### Screening crystals of space group P3m1 for a target minimum optical phonon frequency

Calculations with PBEsol in VASP 6.6.1 are run on one candidate at a time to find which of 9 crystals of space group P3m1 has a minimum optical phonon frequency of 60.08 cm⁻¹, within 3.00 cm⁻¹. The table sets out the volume per atom of every candidate, as known from earlier calculations.

| candidate | volume per atom (Å³) |
|---|---|
| LuAlO3 | 11.4 |
| CdPb2SeS2 | 24.5 |
| LuCdCuAs2 | 21.1 |
| Zn6TeSe3S2 | 22.2 |
| Mg3SbP | 22.5 |
| Zn4TeSe2S | 22.9 |
| Ga6Sb3AsP2 | 24.7 |
| AgPd2Sn2 | 19.1 |
| Si4PbC5 | 11.7 |

Earlier results suggest that, within crystals of space group P3m1, the minimum optical phonon frequency is mostly lower where the volume per atom is larger. This informs the next choice.

1. The first candidate is Zn4TeSe2S, with a minimum optical phonon frequency of 37.69 cm⁻¹.
2. Below target. Next is AgPd2Sn2, whose volume per atom is smaller, at 19.1 Å³. It returns 78.51 cm⁻¹.
3. The straight line through the two latest results meets the target at a volume per atom near 20.8 Å³. The next candidate, LuCdCuAs2 (21.1 Å³), returns 58.71 cm⁻¹.

The result is close enough to the target, and the search among crystals stops here.